For MgO (wurtzite), we looked for the thickness of a film with (11-20) faces at which the band gap was 3.713 eV, give or take 0.001 eV. We ran r2SCAN in the unnamed code at one setting after another. We restricted ourselves to 5, 6.6, 8.3 and 9.9 Å, because no calculations could be carried out at any other setting.

At 6.6 Å, the first calculation gave 3.711 eV. We were below the target and did not yet know the direction, so we tested 9.9 Å. The result was 3.791 eV. Between 6.6 Å and 9.9 Å the value had crossed the target. A run at 8.3 Å, between the two, gave 3.713 eV. This was close enough. The setting 8.3 Å gave 3.713 eV, and the search was finished after three runs.

For reference, every run from the steps above is collected here in the order it was carried out.

| thickness (Å) | band gap (eV) |
|---|---|
| 6.6 | 3.711 |
| 9.9 | 3.791 |
| 8.3 | 3.713 |